In this exercise, the biaxial strain in the (10-10) plane is varied until the volume per atom of AlInO3 (R3m) equals 10.984 Å³ within 0.010 Å³. The values are calculated with PBEsol using SIESTA 5.4.2. Only the settings -2.25, -1.5, -0.75 and 0 % may be used for runs. Intermediate values are not accessible.

At 0 %, the initial run gives 11.067 Å³.

Because stretching a crystal usually gives it more volume, a result that is too high tells us on which side of the current setting to look. The next run uses -0.75 % and yields 10.980 Å³.

The result therefore meets the target within the tolerance. In total, two runs were needed.